Screening films with (11-20) faces by surface energy

The search covers 10 films with (11-20) faces, looking for a surface energy of 0.384 J/m² give or take 0.070 J/m². Each candidate is calculated in turn, with PET-OMAD-S in UPET 0.3.1.

Earlier calculations give the mean nearest-neighbour distance of each candidate, as listed below.

| candidate | crystal structure | film | mean nearest-neighbour distance (Å) |
|---|---|---|---|
| Ga2CuSiN4(11-20) | P-6m2 | 8.0 Å | 1.83 |
| TaNbCN(11-20) | P3m1 | 4.5 Å | 2.04 |
| Cu2AsBr(11-20) | P3m1 | 7.1 Å | 2.31 |
| Cd5SeS4(11-20) | R3m | 6.3 Å | 2.48 |
| Al4Bi2SbP(11-20) | P3m1 | 8.7 Å | 2.56 |
| SrIn2As2(11-20) | P6_3/mmc | 8.6 Å | 2.69 |
| ZrSiC2(11-20) | P6_3mc | 6.7 Å | 1.91 |
| CdHgTeS(11-20) | R3m | 4.5 Å | 2.54 |
| Al4GaAs4P(11-20) | R3m | 4.0 Å | 2.38 |
| RbLaCl4(11-20) | R-3m | 10.2 Å | 2.86 |

Among films with (11-20) faces, a larger mean nearest-neighbour distance has mostly gone with a lower surface energy in earlier results. The search uses this as a guide, within films with (11-20) faces.

For ZrSiC2(11-20), the first candidate, the surface energy is 1.414 J/m². Too high. The next candidate should have a larger mean nearest-neighbour distance, so Al4GaAs4P(11-20) (2.38 Å) is tried. It gives 0.682 J/m². A straight line through the last two results puts the target at a mean nearest-neighbour distance of about 2.57 Å. Of those left, Al4Bi2SbP(11-20) comes nearest (2.56 Å) and gives 0.398 J/m². This is the crystal that was looked for, so the search ends here.